## Tuning the maximum atomic spin moment of Ni3BrCl5 (Cm) through the share of Ni replaced by Co

The aim of this part of the work was to locate the share of Ni replaced by Co for which the maximum atomic spin moment of Ni3BrCl5 (Cm) equals 2.436 μB within a tolerance of 0.003 μB. The calculations were carried out with PBEsol in GPAW 26.7.0. The crystal structures used in these calculations had been relaxed beforehand with rev-vdW-DF2. Since runs are possible only at 0, 33.3, 66.7 and 100 %, the answer is restricted to these values.

An initial calculation at 33.3 % yields 2.426 μB. The value is below the target, but a single point cannot reveal which way to move, so a further calculation at 66.7 % was performed. It gives 2.428 μB. Although the change went the right way, it was too small, and the next calculation was therefore made further on, at 100 %. It yields 2.435 μB. This value lies within the tolerance, so the search was complete after three runs.